## A chosen mean nearest-neighbour distance for Sr2TiPbO6 (P4mm), reached by varying the shear strain between [110] and [001]

At which shear strain between [110] and [001] does the mean nearest-neighbour distance of Sr2TiPbO6 (P4mm) reach 2.1059 Å, within 0.0006 Å? Calculations with PBE in CP2K should answer this. Calculations can be done at 0, +1.5, +3 and +4.5 % and at no other setting.

At 0 %, the result is 2.1180 Å. We started at the end of the range, and the result came out too high. That leaves settings on one side only. Next is +1.5 %, which gives 2.1139 Å. The linear estimate from the last two runs is about +4.4 %. The closest available setting is +4.5 %, and it gives 2.1060 Å. That matches 2.1059 Å within the tolerance, so no more runs are needed.